I am looking for a crystal among 12 crystals of space group Cm whose effective hole mass is 1.5 mₑ, within 0.1 mₑ. Each candidate is calculated in turn with PBE in CP2K 2026.2. Structural relaxation was done beforehand with PBEsol. The following table shows the band gap of the candidates, as obtained in earlier calculations.

| candidate | band gap (eV) |
|---|---|
| GaAl3N4 | 3.6 |
| AlGaInSb3 | 0.3 |
| Al2InAs3 | 1.1 |
| Ge5Te3S2 | 0.5 |
| Sc3Al2GaN6 | 2.6 |
| Al2InSb3 | 0.7 |
| Al4AsP3 | 1.5 |
| TaVO5 | 1.6 |
| Al2InP3 | 1.8 |
| Ba3HfTi2O9 | 2.2 |
| B2PN | 0.9 |
| ZrHfGe2O8 | 3.6 |

For crystals of space group Cm, those whose band gap is larger have mostly had an effective hole mass that is larger as well, according to earlier results. That guides which candidate comes next.

The first candidate is Ge5Te3S2, and its effective hole mass comes out as 0.1 mₑ. The value falls short, so I move to Ba3HfTi2O9, where the band gap is larger (2.2 eV). It gives 1.2 mₑ. The last two results, on a straight line, call for a band gap near 2.7 eV. Sc3Al2GaN6 comes closest with 2.6 eV and gives 1.5 mₑ. With this, the crystal that meets the target of 1.5 mₑ is found, and the search ends.